**Setting the minimum direct gap of AlGaInN3 (Cm) by biaxial strain in the (001) plane**

At which biaxial strain in the (001) plane does the minimum direct gap of AlGaInN3 (Cm) come to 1.24 eV, within 0.01 eV? Calculations with RPBE in SIESTA answer this. Structures: relaxed in advance with PBEsol, not with the method used for these values. The set of permitted settings is -1.5, 0, +1.5 and +3 %. Runs outside this set are not possible.

The search starts at +1.5 %, which gives 1.35 eV. Since the result exceeds the target and a single point gives no direction, a probe at 0 % follows. It returns 1.40 eV. The last step went in the wrong direction. The next run is at +3 %, on the other side. It gives 1.24 eV. This is within tolerance of the target, and the search ends.